Among 13 crystals that contain vanadium, we searched for one with a volume per atom of 17.2 Å³ to within 0.4 Å³. Each candidate was calculated in turn with PBE+D3(BJ) as implemented in VASP.

The following table lists the mean atomic mass, which is known for every candidate.

| candidate | mean atomic mass (u) |
|---|---|
| ZrHfVS6 (P3m1) | 57.00 |
| Hf3V2Se10 (P-3m1) | 95.14 |
| VReTeS3 (Pmn2_1) | 76.82 |
| YVBr2N2 (R3m) | 54.61 |
| V3Se2S4 (P-3m1) | 48.78 |
| HfVPtTe6 (P3m1) | 132.23 |
| VSbS4 (P3m1) | 50.16 |
| NbVSn2S8 (P2/m) | 53.15 |
| V2Pt2TeS7 (P3m1) | 70.34 |
| VWSe2N2 (P4/mmm) | 70.12 |
| VW2MoSe8 (P3m1) | 95.53 |
| Hf3V2Te10 (P-3m1) | 127.56 |
| VAlAs2I2 (Cm) | 80.26 |

Earlier results for crystals that contain vanadium show that those with a higher mean atomic mass mostly have a larger volume per atom. This trend guides the choice of candidates.

1. YVBr2N2 was calculated first and gave a volume per atom of 17.9 Å³.
2. The last result exceeded the target. We therefore moved to a lower mean atomic mass and calculated VSbS4 (50.16 u), obtaining 19.9 Å³.
3. With VSbS4, the result moved away from the target. This shows that the mean atomic mass is not the whole story. To lower the result, the next candidate needed a lower mean atomic mass. V3Se2S4, with 48.78 u, gave 17.0 Å³.

It is therefore the crystal that was looked for. The search required three runs.